## The pressure needed for a given width of the top valence band of CdTe (zinc blende)

The question here is at which pressure the width of the top valence band of CdTe (zinc blende) reaches 2.16 eV, within 0.08 eV. Calculations with PBE in the unnamed code answer it. Keep in mind that we can only run the calculations at -2, -1, 0, 2.1, 4.5, 9, 15, 22.5 and 30 GPa, so the answer has to be one of those settings.

The first run, at 0 GPa, gives 1.94 eV. The value is too low, but a single run cannot show which way the setting should change. A second run at -1 GPa gives 1.82 eV. From the last two runs, a linear estimate gives about 1.8 GPa. Taking the nearest available setting, 2.1 GPa, the result is 2.15 eV. This result is within the tolerance, which ends the search.